## Finding the biaxial strain in the (010) plane that gives Ta3Nb2C5 (C2/m) a chosen in-plane stress

Calculations with PBEsol in GPAW are used to find the biaxial strain in the (010) plane at which Ta3Nb2C5 (C2/m) has an in-plane stress of −19.32 GPa. A deviation of up to 2.00 GPa is accepted. Only -2.4, -1.2, +1.2 and +2.4 % are possible as settings for the runs.

The search starts at −1.2 %. The result is −8.55 GPa. The current result is too high, and more stretching needs more tensile stress. The search therefore continues with −2.4 %, which gives −18.03 GPa. This is within the tolerance. The search is complete.